Target: a minimum direct gap of 5.95 eV for CaO (rock salt), within 0.01 eV, reached by adjusting the shear strain between [110] and [001]. Method: B3LYP, in VASP. We can perform runs at 0, +1.8, +3.6 and +5.4 %, but at no other settings.

At +3.6 %, the starting point, the calculation gives 5.99 eV.

The result exceeds the target. With only one run the direction is unclear, so +5.4 % is tried as a second point and gives 5.95 eV. That is within the tolerance, and no further run is needed.